Which biaxial strain in the (010) plane gives ZrTiN2 (C2) a mean nearest-neighbour distance of 2.1433 Å? We accept results within 0.0030 Å. The calculations use the unnamed code with r2SCAN. We can only run the calculation at -4.5, -3, -1.5 and 0 %. No other settings are available.

We start at 0 %. The result is 2.1578 Å.

With the value too high, and knowing that stretching a crystal usually moves its atoms apart, we choose −1.5 %. This run gives 2.1425 Å.

This is close enough to 2.1433 Å. The search ends after two runs.

Between the runs, the exact value 2.1433 Å lies at about −1.42 %.